What share of Mo replaced by Ta brings the density of Mo (bcc) to 12.130 g/cm³? We accept anything within 0.300 g/cm³ and find it with PBEsol calculations in VASP 6.6.1. The list of possible settings is short: 0, 25, 50, 75 and 100 %. Nothing outside that list can be run.

At 75 %, our first calculation comes out at 15.623 g/cm³. The result is too high, and we need a second point to know which way to move. At 25 % we get 12.301 g/cm³. This result is close enough to the target of 12.130 g/cm³, which ends the search.